At what share of Sc replaced by Hf does the density of Sc6FeSb2 (P-62m) come to 12.40 g/cm³, within a tolerance of 0.40 g/cm³? Calculations with MACE-MPA-0 in MACE 0.3.16 are used to find out. Calculations for this entry are available only at 0, 16.7, 66.7, 83.3 and 100 %.

At 16.7 %, the starting point, the calculation yields 5.97 g/cm³. This is too low, and since a single run does not show which way to go, a second one is made at 83.3 %, giving 11.01 g/cm³. The direction is right but the distance too short. At 100 %, further along, the value comes out at 12.33 g/cm³. With this the result falls inside the tolerance, so no further runs are needed.

The runs described above are listed in the table below in the order in which they were made.

```
share replaced (%),density (g/cm³)
16.7,5.97
83.3,11.01
100,12.33
```